Searching point defects in crystals that contain potassium for a target substitution energy

Among 9 point defects in crystals that contain potassium, we look for a substitution energy of 2.9 eV, within 0.3 eV. One candidate at a time, PET-OMat-S+D3(BJ) calculations in UPET 0.3.1 give the substitution energy. For each candidate, we already know the change in volume per atom from previous calculations. The table collects these values.

```
candidate  crystal structure                      defect  change in volume (%)
RbKIBr                P4/mmm  Se-doped, cell of 32 atoms                 -0.72
KLiTaNbO6                 R3  Sr-doped, cell of 40 atoms                  0.04
RbKAs2F12                P-1  Si-doped, cell of 32 atoms                 -1.20
K3NaS2O8               P-3m1  Sr-doped, cell of 42 atoms                 -0.76
KNaTaNbO6               Pmmm  Sn-doped, cell of 40 atoms                  0.56
CsKF2                 P4/mmm  Ba-doped, cell of 32 atoms                 -1.17
KLaTi2O6              P4/mmm  Sb-doped, cell of 40 atoms                  1.28
K3GaO3                  C2/m  Sr-doped, cell of 28 atoms                  0.66
KMgF3       cubic perovskite  Na-doped, cell of 35 atoms                 -1.00
```

Earlier results for point defects in crystals that contain potassium show that those with a larger change in volume per atom mostly have a higher substitution energy. We use this to guide the choice.

The first candidate is Sr-doped KLiTaNbO6, and its substitution energy comes out as -2.4 eV. The value falls short, and Sb-doped KLaTi2O6 (change in volume per atom 1.28 %, which is larger) comes next, giving 5.4 eV. Fitting a straight line to the last two results gives about 0.88 % for the change in volume per atom. The closest candidate left is Sr-doped K3GaO3 (0.66 %), which yields -0.6 eV. We close the search with three runs done and no hit. The wanted crystal should have a change in volume per atom between 0.66 % and 1.28 %, according to the results and the search rule, but the list of untried candidates holds none in that range. The closest value belongs to Sb-doped KLaTi2O6, at 5.4 eV.